### Search over biaxial strain in the (110) plane for the target minimum direct gap of Ba2ZrTiO6 (P4/mmm)

We looked for the biaxial strain in the (110) plane at which the minimum direct gap of Ba2ZrTiO6 (P4/mmm) comes to 2.349 eV, allowing a tolerance of 0.006 eV. Each run used PBE in GPAW. Bear in mind that we can only look at -2.4, -1.6, -0.8 and 0 %, since those are the settings for which runs can be done here.

The first run, at -1.6 %, gives 2.364 eV. That is too high, and one run alone does not show which way to move, so a second run was made at 0 %. It gives 2.309 eV.

From the last two runs, a linear estimate places the target at about -1.16 %. At -0.8 %, the closest available setting, the result is 2.333 eV. No setting reaches the target within the tolerance. The target of 2.349 eV lies between the results for -1.6 % and -0.8 %, which are neighbours, but neither is close enough. The nearer one is -1.6 %, with 2.364 eV. A straight line between the two results would hit the target at about -1.21 %.